We look among 16 crystals of three elements for one whose maximum zone-centre phonon frequency without LO shift equals 790.1 cm⁻¹ to within 60.0 cm⁻¹. Each candidate in turn receives a rev-vdW-DF2 calculation in VASP 6.6.1. The starting point is the volume per atom of each candidate, which earlier calculations supply as follows.

| candidate | structure | volume per atom (Å³) |
|---|---|---|
| B2SbN3 | R-3c | 10.8 |
| B2CS | P3m1 | 9.8 |
| V2Sn3O8 | C2 | 15.5 |
| AlCo3C | Pm-3m | 10.2 |
| WSnSe4 | P-6m2 | 23.1 |
| VWS4 | P-6m2 | 17.5 |
| BAsN2 | R3m | 12.2 |
| B6PN5 | P-6m2 | 10.2 |
| Cd2PI | P3m1 | 31.9 |
| SnPbO2 | P4mm | 19.0 |
| As2Te2Se | R-3m | 26.6 |
| LaTeCl | P6_3mc | 33.2 |
| ReTeS | P6_3mc | 20.7 |
| FeH2O2 | P-3m1 | 8.0 |
| Hg2SeS | Amm2 | 23.8 |
| Al2TeSe | P-6m2 | 28.2 |

The choice of the next candidate follows a trend seen in earlier results for crystals of three elements: a larger volume per atom mostly comes with a lower maximum zone-centre phonon frequency without LO shift.

We take B2SbN3 first and obtain a maximum zone-centre phonon frequency without LO shift of 1144.4 cm⁻¹.

Too high a value calls for a larger volume per atom. With 15.5 Å³, V2Sn3O8 fits, and its calculation yields 811.3 cm⁻¹.

This is the crystal the search looks for, and the search ends after two runs.